Finding the biaxial strain in the (0001) plane at which BeCdSeS (P3m1) reaches a target minimum direct gap

The aim of this numerical experiment is to find the biaxial strain in the (0001) plane at which the minimum direct gap of BeCdSeS (P3m1) reaches 0.57 eV, within 0.02 eV, using LDA calculations in GPAW 26.7.0. Before these calculations, the crystal structures had been relaxed with PBEsol. Runs are available at -2.25, -1.5, -0.75 and 0 % and at no other setting.

Starting at -0.75 %, we obtain 0.78 eV. The first value is above the target, and to learn which direction to take, we perform a second run at -2.25 %, where the result is 0.57 eV. With this value inside the tolerance, the search is complete after two runs.